Search over biaxial strain in its plane for a target mean nearest-neighbour distance in WTeSe (single layer)

Using Quantum ESPRESSO 7.5 with LDA, we look for the biaxial strain in its plane at which the mean nearest-neighbour distance of WTeSe (single layer) comes to 2.587 Å, to within 0.001 Å. Runs are possible only at -0.5, 0, +0.5 and +1 %.

A first calculation at 0 % returns 2.581 Å.

The value so far is too low. Since stretching a crystal usually moves its atoms apart, the next run moves to +1 %, which gives 2.587 Å. The target of 2.587 Å is met within the tolerance, and the search is complete after two runs.